**Finding the biaxial strain in the (110) plane at which In2AsP (P-4m2) has the desired volume per atom**

This search concerns In2AsP (P-4m2): which biaxial strain in the (110) plane brings its volume per atom to 26.61 Å³, within 0.03 Å³? Each run is a calculation with PBEsol in GPAW. Calculations are possible at -0.8, 0, +0.8 and +1.6 % and at no other settings.

The first run, at -0.8 %, gives 26.43 Å³.

The value obtained is too low. Physically, stretching a crystal usually gives it more volume. The search accordingly proceeds to 0 %, with a result of 26.62 Å³. Since this is within the tolerance, the search is closed, having taken two runs in total.